# Pressure required for a specified minimum optical phonon frequency in Pb2TeSe (R-3m)

Target: a minimum optical phonon frequency of 56 cm⁻¹ for Pb2TeSe (R-3m), tolerance 1 cm⁻¹. Variable: pressure. Calculations: PBEsol in VASP 6.6.1. The accessible settings are limited to 0, 0.5, 1 and 2 GPa.

The search starts at 0 GPa, which gives 47 cm⁻¹.

The extreme setting used first gave a value below the target, so the search continues on one side only, with 1 GPa. The result is 56 cm⁻¹.

This is within tolerance of the target, and the search ends.